The aim here is to find the biaxial strain in the (001) plane at which the minimum optical phonon frequency of NaAgSe (P4/nmm) reaches 51.14 cm⁻¹, to within 0.50 cm⁻¹. This was done with calculations using LDA in GPAW. In practice, runs were possible at the following settings and no others: -1.5, -0.75, 0, +0.75 and +1.5 %.

I started at 0 %, which gives 53.77 cm⁻¹. This is too high. One result is not enough to tell which way to move, so a second run was done at -1.5 %, and it gives 48.00 cm⁻¹.

The last two runs, joined by a straight line, point to about -0.68 %. At -0.75 %, the closest setting to that, the value is 50.87 cm⁻¹. This is within the tolerance, so the search ended here.